Screening crystals that contain zinc for a target effective electron mass

Calculations with r2SCAN in GPAW are run on one candidate at a time to find which of 8 crystals that contain zinc has an effective electron mass of 0.297 mₑ, within 0.004 mₑ. Structures come from an earlier relaxation with PBEsol.

Earlier calculations give the following band gap for each candidate.

```
candidate  structure  band gap (eV)
ZnGa2S4          I-4          3.020
MgZnSi2O6         R3          5.412
MgZnSn2O6         R3          2.669
MgZn2TeS2       P3m1          1.011
MgZn2Te3        P3m1          1.960
ZnO         wurtzite          1.232
MgZnGe2O6         R3          3.655
Zn4SeS3           Pm          2.456
```

The choice is guided by earlier results for crystals that contain zinc: where the band gap is larger, the effective electron mass is mostly larger too.

The search starts with MgZn2Te3, which gives 0.136 mₑ. The last result is too low, so a crystal with a larger band gap comes next: MgZnSi2O6, at 5.412 eV. It gives 0.399 mₑ. A linear estimate from the last two results places the target near a band gap of 4.073 eV. The closest remaining candidate is MgZnGe2O6, at 3.655 eV, which gives 0.296 mₑ. This crystal is the one sought, and the search ends.